The density should be 3.40 g/cm³, within 0.10 g/cm³. Candidates: 13 crystals that contain sulfur, calculated in turn with r2SCAN in the unnamed plane-wave code. Candidates with their known mean atomic mass:

| candidate | structure | mean atomic mass (u) |
|---|---|---|
| In4Se5S | P1 | 88.6 |
| AlAgS2 | I-42d | 49.7 |
| Cu2Ag2SO | Cmm2 | 65.1 |
| InTlS2 | I4/mcm | 95.8 |
| Ga2Cu2Te3S | C2 | 85.2 |
| MgHg2S3 | Imm2 | 86.9 |
| BaMo6S8 | R-3 | 64.6 |
| NaTaS3 | R3c | 60.0 |
| Mg2Zn2SiGeS8 | C2/m | 38.3 |
| Sr2MgS3 | P-3m1 | 49.3 |
| Zn3CdSeS3 | Amm2 | 60.5 |
| GaCu2BS4 | I-42m | 42.0 |
| ScGaCu2S4 | I-42m | 46.3 |

The choice of candidates follows a trend seen earlier for crystals that contain sulfur. Those with a higher mean atomic mass mostly have a higher density.

In4Se5S is calculated first and gives 5.05 g/cm³. Too high, so a crystal with a lower mean atomic mass is next: NaTaS3 (mean atomic mass 60.0 u). It gives 4.67 g/cm³. The result is too high. Moving to a lower mean atomic mass, Mg2Zn2SiGeS8 at 38.3 u gives 3.31 g/cm³. The result is close enough to 3.40 g/cm³, and the search ends with this crystal.